Selection of a crystal with a given volume per atom from crystals that contain tellurium

The question is which of 14 crystals that contain tellurium has a volume per atom equal to 34.425 Å³ to within 0.900 Å³. Candidates are calculated one after another with LAK, using VASP. Known values of mean atomic mass for all candidates:

```
candidate           mean atomic mass (u)
Pb2TeSe (P4/mmm)                  155.24
CrTeO6 (P4/mmm)                    34.45
La2TeO6 (R-3)                      55.71
BaMgTe4 (P2_1/c)                  112.01
Cd2TeSe (P3m1)                    107.85
GaAuTe2 (I-42d)                   130.47
BiTe (rock salt)                  168.29
AuPTeI (Pmc2_1)                   120.61
Zn2TeSe (P-4m2)                    84.33
Ca2WTeO8 (I-4)                     43.30
Zn2TeSe (P3m1)                     84.33
Zn2TeSe (R3m)                      84.33
BeTe (zinc blende)                 68.31
CrTe (NiAs type)                   89.80
```

Among crystals that contain tellurium, a higher mean atomic mass has mostly gone with a larger volume per atom in earlier results. The next candidate is chosen on this basis.

The first candidate is Zn2TeSe (P3m1). Its volume per atom is 26.889 Å³. To raise the result, AuPTeI is chosen, whose mean atomic mass is higher (120.61 u). Its value is 31.492 Å³. Assuming a linear relation between the last two points gives 143.73 u. The remaining candidate closest to this in mean atomic mass is Pb2TeSe (155.24 u). Its value is 34.551 Å³. This is the crystal that was looked for. No further candidates are examined.